Goal: a volume per atom of 14.55 Å³ for YTaCu8Ag2 (R3m), within 0.03 Å³, by choice of biaxial strain in the (0001) plane. The runs are done with PBE in GPAW 26.7.0. The calculations can be set up for the following settings and no others: -2, -1, 0, +1 and +2 %.

The search begins at +2 %, with a result of 14.88 Å³. It is known that stretching a crystal usually gives it more volume. The value so far is too high, so the next run uses +1 %, with a result of 14.71 Å³. Fitting a straight line to the last two results puts the target near +0.1 %. The run at 0 %, the nearest setting, gives 14.53 Å³. This meets the target of 14.55 Å³ within the tolerance, and the search stops.

The table gives each of these runs in the order in which they were carried out.

| strain (%) | volume per atom (Å³) |
|---|---|
| 2 | 14.88 |
| 1 | 14.71 |
| 0 | 14.53 |